Using PBEsol in GPAW 26.7.0, the biaxial strain in the (001) plane was adjusted from run to run to bring the mean nearest-neighbour distance of Ti3Fe5 (Im-3m) to 2.476 Å, within 0.001 Å. The available settings are limited to -3, -2, -1 and 0 %.

Run 1 is at 0 % and gives 2.501 Å. It is known that stretching a crystal usually moves its atoms apart. As the value at this point was too high, -2 % was chosen next and returned 2.482 Å.

The last two runs, joined by a straight line, point to about -2.6 %. Taking the nearest available setting, -3 %, gives 2.475 Å. This meets the target within the tolerance, and the search finished after three runs.